**Search among crystals of space group I422 for a target elastic constant C12**

Among 10 crystals of space group I422, one with an elastic constant C12 of 52.95 GPa, within 4.00 GPa, was sought. Each candidate was calculated in turn with MACE-MPA-0 in MACE 0.3.16. Each candidate's formation energy, known from previous calculations, is shown in the table below.

| candidate | formation energy (eV/atom) |
|---|---|
| NiAuPb4 | 0.04 |
| Al4NiPt | -0.62 |
| SrCaO4 | -1.95 |
| In4CuPd | -0.21 |
| Ta4NiRu | -0.20 |
| MnFeGe4 | -0.04 |
| Al4CoPt | -0.57 |
| Zr4CoCu | -0.18 |
| Zr4CoAu | -0.28 |
| Zr4CoAg | -0.06 |

Previous results for crystals of space group I422 indicated that the elastic constant C12 mostly fell as the formation energy rose, those with a higher formation energy having a lower elastic constant C12. The search followed this.

The first candidate was Al4CoPt, with an elastic constant C12 of 140.53 GPa.

Since the value exceeded the target, NiAuPb4, with its higher formation energy of 0.04 eV/atom, was taken next, giving 50.80 GPa.

This crystal met the target within the tolerance, so the search ended here.